Which of 13 crystals that contain rhenium has a density of 12.719 g/cm³, to within 0.500 g/cm³? The density is calculated for one candidate after another with r2SCAN in VASP 6.6.1.

Each candidate comes with a known mean atomic mass, listed here.

```
candidate  structure  mean atomic mass (u)
Os7Re          P-6m2                 189.7
Re3SnC         Pm-3m                 137.9
Ca2LiReO6      Fm-3m                  36.9
ReO3       ReO3 type                  58.6
ReW3          P4/mmm                 184.4
ZnRe       CsCl type                 125.8
ReTeS          F-43m                 115.3
ZnAgRe2       P4/mmm                 136.4
Ga3Re       P4_2/mnm                  98.8
Re3Pb           P4mm                 191.5
ReB2        P6_3/mmc                  69.3
RuRe         WC type                 143.6
TiRe       CsCl type                 117.0
```

In earlier results for crystals that contain rhenium, mean atomic mass and density mostly rise together: a higher mean atomic mass goes with a higher density. This guides the choice.

The first candidate is Ca2LiReO6, with a density of 5.420 g/cm³.

The value lies below the target. A candidate with a higher mean atomic mass is needed. ReTeS, at 115.3 u, gives 8.823 g/cm³.

Too low. Next is RuRe, whose mean atomic mass of 143.6 u is higher, with a result of 16.943 g/cm³.

Joining the last two results by a straight line gives a mean atomic mass of about 128.9 u. ZnRe, with 125.8 u, is nearest among those left and yields 15.187 g/cm³.

Too high. Next is TiRe, whose mean atomic mass of 117.0 u is lower, with a result of 13.002 g/cm³.

Here the result is within the tolerance around the target 12.719 g/cm³, so this is the crystal sought.